### A search over crystals that contain cadmium for a set effective hole mass

The task is to find, among 11 crystals that contain cadmium, a crystal whose effective hole mass is 0.598 mₑ. A deviation of 0.030 mₑ is allowed. The calculations use PBEsol in SIESTA, one crystal after another. From earlier calculations, each candidate has a known minimum direct gap. The table gives them.

| candidate | minimum direct gap (eV) |
|---|---|
| GaInCdO4 (R3m) | 0.598 |
| Ga2CdSe4 (I-4) | 1.360 |
| ZrCdB2O6 (R-3) | 4.296 |
| Mg2ZnCdO4 (Pm) | 1.406 |
| Zn3Cd3Se2S4 (P3m1) | 1.285 |
| ZnAl3GaCdO8 (R3m) | 2.892 |
| Cd2SnPb2S5 (R3m) | 0.499 |
| MgZn2CdS4 (Pm) | 2.061 |
| Zn4CdSe5 (R3m) | 0.964 |
| MgZnCd2Se4 (P3m1) | 0.955 |
| Ga2CdS4 (spinel) | 1.719 |

To choose, we look at earlier results for crystals that contain cadmium. There, a larger effective hole mass mostly goes with a larger minimum direct gap.

For MgZnCd2Se4, the first candidate, we get 0.292 mₑ.

The value falls short of the target. Next is MgZn2CdS4, with a larger minimum direct gap, namely 2.061 eV. The calculation gives 0.505 mₑ.

By a linear estimate, the target needs a minimum direct gap of about 2.544 eV. The nearest crystal left is ZnAl3GaCdO8, with 2.892 eV. Its value is 0.973 mₑ.

The results so far and the search rule place the wanted minimum direct gap between 2.061 eV and 2.892 eV. None of the untried candidates has a minimum direct gap in that range. The closest result was that of MgZn2CdS4, at 0.505 mₑ. The search ends here after three runs.